WSeS (P3m1): matching a target volume per atom by varying the strain along [11-20] under uniaxial stress

The task was to set the strain along [11-20] under uniaxial stress so that WSeS (P3m1) had a volume per atom of 18.515 Å³, within 0.020 Å³. Calculations with PBE+D3(BJ) in VASP answered it. Runs were possible only at -1.5, -0.75, 0, +0.75 and +1.5 %.

A first run at 0 % came out at 18.592 Å³. So far the result was too high. It is known that stretching a crystal usually gives it more volume. That pointed to -1.5 % as the next setting. The run gave 18.406 Å³. A linear estimate put the target at about -0.62 %. The next run used -0.75 %, the nearest setting. Result: 18.502 Å³. This was within the tolerance. The search stopped.

Here is the full record of runs, from first to last.

| strain (%) | volume per atom (Å³) |
|---|---|
| 0 | 18.592 |
| -1.5 | 18.406 |
| -0.75 | 18.502 |